The question here is at which share of Te replaced by Se the lattice parameter b of Bi2Te3 (R-3m) reaches 4.22 Å, within 0.01 Å. We answer it with r2SCAN+D3(BJ) calculations in the unnamed plane-wave code. Only the following settings are available for runs: 0, 33.3, 66.7, 83.3 and 100 %.

At 33.3 %, the first calculation comes out at 4.31 Å. Too high so far. A second run at 0 % will show which direction to take, and it gives 4.39 Å. From the last two runs, a linear estimate lands at about 71 %. The closest setting we have is 66.7 %. There the value is 4.22 Å. At 66.7 % we reach 4.22 Å, so the target is met. In all, three runs were needed.